This entry tracks a search for the pressure that brings the density of TaVSe5 (I4mm) to 4.299 g/cm³, within 0.020 g/cm³, using PBEsol calculations in VASP 6.6.1. Bear in mind that we can only look at 0, 1, 2, 3 and 4 GPa, since those are the settings for which runs can be done here.

A first calculation at 4 GPa yields 4.544 g/cm³. The value so far is too high. Since pressure raises the density, the next setting to try is 3 GPa, which gives 4.404 g/cm³. A straight line through the last two runs reaches the target at about 2.3 GPa. The nearest available setting is 2 GPa, which gives 4.296 g/cm³. That meets the target within the tolerance, which ends the search after three runs.